### A target ionisation energy among films that contain bromine

Here are 9 films that contain bromine. We want one whose ionisation energy comes to 6.68 eV, within 0.09 eV. Candidates are calculated one after another with revTPSS in VASP 6.6.1. The crystal structures were relaxed beforehand with PBEsol. Each candidate's band gap is already known from past calculations. The table gathers them in one place.

| candidate | crystal structure | film | band gap (eV) |
|---|---|---|---|
| CaBr2(001) | Pnnm | 10.8 Å | 4.799 |
| AgBr(110) | – | 14 Å, Ag at the surface | 0.849 |
| Cs3H3Br2F4(100) | – | 9 Å, Br at the surface | 4.517 |
| Cs2TiBr2Cl4(110) | Imm2 | 18.0 Å | 1.873 |
| Na2Ag5Br7(110) | – | 14 Å, Na at the surface | 1.447 |
| PbBr2(100) | rutile | 17.6 Å | 2.764 |
| Rb2Ag5Br7(110) | – | 14 Å, Rb at the surface | 1.003 |
| CsPbBr3(010) | Pnma | 4.5 Å | 4.051 |
| Mg2BrCl3(11-20) | P-6m2 | 10.8 Å | 3.439 |

Among films that contain bromine, a larger band gap usually goes with a higher ionisation energy. The search uses this as a guide.

The search opens with Cs2TiBr2Cl4(110). Its ionisation energy is 6.17 eV. This is below the target. A candidate with a larger band gap should help, and PbBr2(100) has one, at 2.764 eV. Its result is 6.62 eV. The result falls within the tolerance. This is the crystal the search set out to find.